Objective: one of 13 crystals that contain tantalum with a formation energy of −1.0110 eV/atom, to within 0.1000 eV/atom. Method: PBE in the unnamed plane-wave code, one candidate per run. Earlier calculations give the mean nearest-neighbour distance of each candidate:

```
candidate    structure  mean nearest-neighbour distance (Å)
Ca2TaAlO6       P4/mmm                                 2.05
TaVCN             Pmm2                                 2.16
TaVCN               Cm                                 2.15
LaTaO4           P-4m2                                 2.16
TaAl10W           P312                                 2.77
Lu2TaNbO8           P2                                 1.98
TaNb2VC3           R3m                                 2.16
HfTaC2          P4/mmm                                 2.27
TiTa3Si6Ge2         C2                                 2.57
TiTaNbSi6           P2                                 2.58
LiTaS3             R3c                                 2.38
ZrHf2Ta3Sb2         Pm                                 2.78
Ta2NbAsO10        Amm2                                 1.82
```

Earlier results for crystals that contain tantalum show that a larger mean nearest-neighbour distance mostly accompanies a higher formation energy. This trend guides the choice of candidates.

Starting with Ca2TaAlO6, the formation energy is −2.9772 eV/atom. The last value lies below the target. Moving to a larger mean nearest-neighbour distance, TiTa3Si6Ge2 (2.57 Å) is calculated, and −0.4004 eV/atom is obtained. A straight line through the last two results places the target at a mean nearest-neighbour distance of about 2.45 Å. The closest remaining candidate is LiTaS3 (2.38 Å), which gives −0.9823 eV/atom. This is the crystal that was sought, and the search ends.